**Selecting among crystals of space group C2/c by formation energy**

Which of 13 crystals of space group C2/c has a formation energy of -2.0640 eV/atom, within 0.1000 eV/atom? To answer this, the formation energy is calculated for one candidate at a time with PBEsol in VASP. For each candidate, the mean nearest-neighbour distance is already known from previous calculations and is tabulated below.

```
candidate	mean nearest-neighbour distance (Å)
CuAg2O3	1.97
LiInSi2O6	1.71
La2SO6	1.88
Co2Os	2.47
Zr3HfO8	2.07
AlHgW2O8	1.90
GeSn3	2.85
In2Co	2.65
Hf2CrN3	2.16
Cd2HgF6	2.34
AgS	2.41
InCuO	1.99
RbReN2F2	1.99
```

In earlier results for crystals of space group C2/c, a higher formation energy was mostly found where the mean nearest-neighbour distance was larger. This relation, limited to crystals of space group C2/c, is used to select candidates. Beginning with RbReN2F2, the result is -1.0768 eV/atom. The value is too high. A crystal with a smaller mean nearest-neighbour distance is taken next, LiInSi2O6 (1.71 Å), and gives -2.5102 eV/atom. A linear estimate from the last two results places the target at a mean nearest-neighbour distance of about 1.80 Å. The nearest remaining candidate is La2SO6, at 1.88 Å, which yields -2.8519 eV/atom. This goes against the rule of thumb: La2SO6 lies further from the target, showing that mean nearest-neighbour distance is not the whole story. The search goes on. Since the result falls short of the target, CuAg2O3 is chosen next for its larger mean nearest-neighbour distance of 1.97 Å. Its value is -0.3222 eV/atom. Joining the last two results by a straight line gives a mean nearest-neighbour distance of about 1.91 Å for the target. AlHgW2O8, with 1.90 Å, is the closest of those remaining and gives -2.0344 eV/atom. Being within the tolerance, this crystal satisfies the search, and no further candidates are examined.